Screening crystals that contain cobalt by shear modulus

We look for a crystal among 10 crystals that contain cobalt whose shear modulus is 91.32 GPa, within 1.00 GPa. The shear modulus is calculated with PET-OMat-S+D3(BJ), using UPET, for one candidate after the other.

We start from the formation energy of each candidate, which earlier calculations have already provided:

```
candidate              formation energy (eV/atom)
TiCoAs (half-Heusler)                       −0.88
ZrTiCo2Bi2 (P-4m2)                          −0.38
TiCoBi (half-Heusler)                       −0.32
Co4Sb3AsS4 (R3)                             −0.51
Co4SbAs3S4 (R3)                             −0.55
VCoSi (half-Heusler)                        −0.56
ZrTiCo2As2 (P-4m2)                          −0.89
Co2SbAsS2 (P2_1)                            −0.52
ZrTiCo2P2 (P-4m2)                           −1.05
ZrTiCo2Sb2 (P-4m2)                          −0.74
```

We can narrow the search with a trend seen in earlier results for crystals that contain cobalt: those with a higher formation energy mostly have a lower shear modulus.

First, we calculate ZrTiCo2Sb2. The result is 82.19 GPa.

Since the result is below the target, we look for a lower formation energy. ZrTiCo2As2, at −0.89 eV/atom, gives 93.02 GPa.

The linear estimate from the last two results is a formation energy of about −0.87 eV/atom. The closest remaining candidate is TiCoAs, with −0.88 eV/atom, and it yields 90.84 GPa.

That is close enough to 91.32 GPa, and the search among the crystals is complete.